Exercise: at which biaxial strain in the (001) plane does the minimum direct gap of CsF (rock salt) reach 5.113 eV, within 0.020 eV? Calculations with LDA in Elk answer this. Before these calculations, the crystal structures were relaxed with PBEsol. Runs are possible only at 0, +1.5, +3 and +4.5 %.

We begin at 0 % and obtain 5.538 eV. Since the first run sat at the end of the range and came out too high, the search can move in one direction only. Step: +3 %, giving 5.266 eV. Drawing a straight line through the last two points puts the target near +4.7 %. We run the nearest setting, +4.5 %, and get 5.101 eV. Close enough to 5.113 eV, within the tolerance. Done.